Among 11 crystals that contain caesium, the aim is one with a refractive index of 1.94, give or take 0.04. The refractive index is calculated with PBEsol in VASP 6.6.1 for one candidate after another.

Previous calculations supply the minimum direct gap for all of the candidates, collected here.

| candidate | structure | minimum direct gap (eV) |
|---|---|---|
| Cs3AgO | P6_3/mmc | 1.523 |
| Cs2PdF6 | Fm-3m | 2.332 |
| CsLiMoS4 | F-43m | 1.745 |
| Cs2BrCl | P4/mmm | 4.640 |
| Cs2Pd2PtS4 | Fmmm | 1.381 |
| Cs2NaAlH6 | Fm-3m | 2.617 |
| Cs2AgPCl6 | Fm-3m | 1.903 |
| Cs2PtCl4 | P4/mmm | 2.067 |
| Cs2TeI6 | Fm-3m | 1.526 |
| CsKH2F4 | I422 | 6.489 |
| Cs3TaO8 | I-42m | 3.355 |

A useful pattern holds for crystals that contain caesium in earlier results: a larger minimum direct gap mostly comes with a lower refractive index.

1. The search starts with Cs2Pd2PtS4, which gives 2.54.
2. Above the target, then. Next in line is Cs3TaO8, chosen for its larger minimum direct gap of 3.355 eV, and it gives 1.73.
3. A linear estimate aims at a minimum direct gap of about 2.843 eV, and Cs2NaAlH6, at 2.617 eV, is the nearest candidate remaining. It gives 1.97.

This is the crystal the search was looking for, found after three runs.